**Finding a crystal with a chosen elastic constant C33 among crystals that contain strontium**

The task is to find, among 14 crystals that contain strontium, one whose elastic constant C33 is 112.9 GPa to within 10.0 GPa. Each candidate is calculated in turn with MACE-MPA-0 in MACE.

For each candidate, the mean nearest-neighbour distance is known from previous calculations. We list these values first.

| candidate | mean nearest-neighbour distance (Å) |
|---|---|
| Sr2TiRuS6 (I4/m) | 2.526 |
| BaSrNbO4 (I4mm) | 2.217 |
| SrZrTeO2 (P4/mmm) | 2.486 |
| K5Sr2As3 (I4/mmm) | 3.364 |
| Sr3GeSe (P3m1) | 3.142 |
| Ba4SrO5 (I4/m) | 2.681 |
| SrTi2SnO6 (P4/mmm) | 2.133 |
| SrCaCl4 (R-3m) | 2.940 |
| SrSc2B2O7 (R32) | 1.610 |
| SrGaGeH (P3m1) | 2.137 |
| BaSrRhO4 (I4mm) | 2.193 |
| Sr3Hf2NbO9 (P4/mmm) | 2.227 |
| SrHfAl2O6 (P4/mmm) | 1.994 |
| SrGeN2 (P4/nmm) | 2.059 |

The search is guided by a trend seen in earlier results for crystals that contain strontium, where a larger mean nearest-neighbour distance mostly goes with a lower elastic constant C33. We start with Sr3Hf2NbO9. Its elastic constant C33 is 334.1 GPa. To bring the result down, we pick a crystal with a larger mean nearest-neighbour distance, namely Sr3GeSe at 3.142 Å. The calculation gives 22.9 GPa. From the last two results, a straight line suggests a mean nearest-neighbour distance of roughly 2.877 Å. Among the candidates still open, SrCaCl4 is closest with 2.940 Å. It gives 47.2 GPa. Fitting a straight line through the last two points, we aim for a mean nearest-neighbour distance of about 2.394 Å. That leads us to SrZrTeO2 (2.486 Å), which gives 160.6 GPa. Drawing a straight line through the two latest results, we expect the target at a mean nearest-neighbour distance of about 2.677 Å. We take Ba4SrO5, at 2.681 Å, and obtain 119.8 GPa. That is within the tolerance, so this crystal is the one we wanted.